The aim here is to find the biaxial strain in the (0001) plane that gives MgGeN2 (R3m) a volume per atom of 12.313 Å³, within 0.030 Å³. All runs use PBEsol, in GPAW 26.7.0. The calculations cover only the settings -1.5, -0.75, 0, +0.75 and +1.5 %.

Starting at 0 %, the value is 12.029 Å³. The next run uses +0.75 % and gives 12.173 Å³. This choice follows from the last result, which was too low, and from the fact that stretching a crystal usually gives it more volume. A linear estimate from the last two runs puts the target near +1.48 %. The closest available setting is +1.5 %, which gives 12.317 Å³. This lies close enough to the target of 12.313 Å³. The search stops after three runs.